## Setting the lattice parameter a of Si5Ge6Sn (Cm) through the share of Ge replaced by C

The task was to find, by calculation with GFN1-xTB in tblite, the share of Ge replaced by C at which Si5Ge6Sn (Cm) has a lattice parameter a of 10.5869 Å within 0.1000 Å. I should say that runs are possible at 0, 16.7, 50 and 100 % and at nothing in between.

The first run, at 0 %, gave 13.4817 Å.

Next comes 16.7 %, with a result of 12.9214 Å. The reason for this choice is that the first run, at an end of the available settings, gave a value that was too high, which leaves only one side open.

Drawing a straight line through the last two results puts the target at roughly 86 %. The closest setting I could use was 100 %, and it gave 10.6068 Å.

That meets the target within the tolerance, so there was no need to go further. In all, the search used three runs.